We look for the biaxial strain in its plane that brings the electron affinity of PbI2 (single layer) to 3.78 eV, allowing a deviation of 0.01 eV. Each run uses PBEsol in VASP. The available settings are -1, 0, +1 and +2 %, and no other values can be run.

The search begins with a run at 0 %, which gives 3.87 eV. Since the result is too high and one point alone does not give a direction, a second run follows at +2 %. The result is 4.04 eV. The linear estimate from the last two runs is about −1.1 %. The closest setting we can use is −1 %, and there the result is 3.79 eV. That result is close enough to 3.78 eV, and the search stops after three runs.

Here are all the runs in the sequence in which they were done.

| strain (%) | electron affinity (eV) |
|---|---|
| 0 | 3.87 |
| 2 | 4.04 |
| −1 | 3.79 |